We want the pressure that brings the Grüneisen parameter of SiGe (zinc blende) to 0.601, to within 0.010. Calculations with PBEsol in Quantum ESPRESSO are used to find it. Runs are limited to 0, 1.5, 3, 4.5 and 6 GPa, and no other setting can be chosen.

A first run at 1.5 GPa yields 0.543.

This is below the target, and one run does not show which way to go, so a second run is made at 3 GPa. It gives 0.484.

Fitting a straight line to the last two runs places the target at about 0.0 GPa. We take 0 GPa, the nearest available setting, which yields 0.604.

This meets the target within the tolerance, and the search is complete after three runs.